## Selecting one of the crystals that contain aluminium by its Young's modulus

Target: a Young's modulus of 94 GPa, within 10 GPa, among 11 crystals that contain aluminium. Method: PET-OMAD-S in UPET, one candidate per run.

The following values of volume per atom come from earlier calculations on the candidates.

| candidate | structure | volume per atom (Å³) |
|---|---|---|
| AlIn3Sb4 | P3m1 | 33.1 |
| Zr3Hf3Al6C10 | P-3m1 | 11.9 |
| Sc4AlInN6 | Cmmm | 11.0 |
| Al3Ga2Sb2As2P | Cm | 24.5 |
| CaAl2Si2 | P-3m1 | 20.6 |
| Al2GaIn3N6 | P3m1 | 13.1 |
| Al2In2SbAsP2 | Pm | 25.5 |
| Li2AlBS4 | I-4 | 17.1 |
| Al5As2P2N | R3m | 19.2 |
| Al3PtRhIr | P4mm | 13.6 |
| Ta6AlGeC4 | P-6m2 | 13.0 |

In earlier results for crystals that contain aluminium, those with a larger volume per atom mostly had a lower Young's modulus. This trend is used to decide which candidate to try next.

Al3Ga2Sb2As2P is calculated first, and its Young's modulus is 82 GPa.

Since the value is too low, the next crystal should have a smaller volume per atom. The choice is CaAl2Si2, at 20.6 Å³, and it yields 88 GPa.

The result matches the target of 94 GPa within the tolerance, and this crystal is the one sought. The search ends after two runs.